Here is the question. Which of these 13 crystals that contain thallium has a minimum direct gap of 4.26 eV, within 0.10 eV? We calculate the minimum direct gap one candidate at a time, with PBE in GPAW 26.7.0. The geometries were fixed in advance. They had been relaxed with PBEsol.

For each candidate, the mean atomic mass is already known. Here it is:

```json
[
  {"candidate": "InTlS2 (R-3m)", "mean atomic mass (u)": 95.8},
  {"candidate": "CaScTlN2 (R3m)", "mean atomic mass (u)": 63.5},
  {"candidate": "TlSnF3 (cubic perovskite)", "mean atomic mass (u)": 76.0},
  {"candidate": "LaTlAsCl (R3m)", "mean atomic mass (u)": 113.4},
  {"candidate": "Cs2ScTlCl6 (Fm-3m)", "mean atomic mass (u)": 72.8},
  {"candidate": "Mg2AlTlI8 (Cmmm)", "mean atomic mass (u)": 107.9},
  {"candidate": "TlSbI4 (Cmmm)", "mean atomic mass (u)": 139.0},
  {"candidate": "TlBiS2 (R-3m)", "mean atomic mass (u)": 119.4},
  {"candidate": "AlTlF4 (P4/mmm)", "mean atomic mass (u)": 51.2},
  {"candidate": "Y2TlCuS4 (Cmcm)", "mean atomic mass (u)": 71.7},
  {"candidate": "Hf2TlSbO6 (Amm2)", "mean atomic mass (u)": 77.9},
  {"candidate": "TlI (CsCl type)", "mean atomic mass (u)": 165.6},
  {"candidate": "TlBiI4 (Cmmm)", "mean atomic mass (u)": 153.5}
]
```

Earlier results for crystals that contain thallium show a trend. Those with a higher mean atomic mass mostly have a smaller minimum direct gap. We use this to guide the choice.

The search begins with TlBiI4. Its minimum direct gap is 0.98 eV.

The value is below the target. Next comes a crystal with a lower mean atomic mass: AlTlF4, at 51.2 u. Its result is 4.31 eV.

This meets 4.26 eV within the tolerance. So the search has found its crystal.